Selecting among crystals that contain nitrogen by their minimum direct gap

The question addressed here is which of 15 crystals that contain nitrogen reaches a minimum direct gap of 2.678 eV, allowing a deviation of 0.100 eV. Candidates were calculated singly with PBE0 in VASP. The geometries were taken from an earlier relaxation performed with PBEsol. For every candidate, the mean atomic mass is known beforehand and given below.

| candidate | structure | mean atomic mass (u) |
|---|---|---|
| Y2AlGaN4 | P2/m | 41 |
| GaAl3N4 | P3m1 | 26 |
| YAlInN3 | P2_1 | 45 |
| AlGaB2N4 | Cm | 22 |
| Mg2SiSnN4 | I-4 | 31 |
| Cu4NF | P-43m | 48 |
| YInN2 | P-4m2 | 58 |
| GaAl3N4 | P-43m | 26 |
| NaTiCuN2 | P-4m2 | 32 |
| Sc2AlGa3N6 | P3m1 | 34 |
| YGaN2 | P-4m2 | 47 |
| ScAl2InN4 | P4mm | 34 |
| Sc2AlInN4 | P3m1 | 36 |
| Na6BiN | P-6m2 | 45 |
| Y2AsN | P3m1 | 67 |

Within crystals that contain nitrogen, the mean atomic mass and the minimum direct gap have mostly moved in opposite directions in earlier results, those with a higher mean atomic mass having a smaller minimum direct gap. The next candidate is chosen accordingly.

A first calculation on Mg2SiSnN4 yields 4.415 eV. The value lies above the target. YAlInN3, whose mean atomic mass is higher at 45 u, is therefore calculated next and gives 4.059 eV. As the result exceeds the target, the search moves to a higher mean atomic mass. The next candidate, YInN2 (58 u), yields 3.175 eV. The last two results define a straight line. It reaches the target at a mean atomic mass of about 65 u. Among those left, Y2AsN is closest, at 67 u, and gives 2.711 eV. This is the crystal that was looked for, and the search concludes after four runs.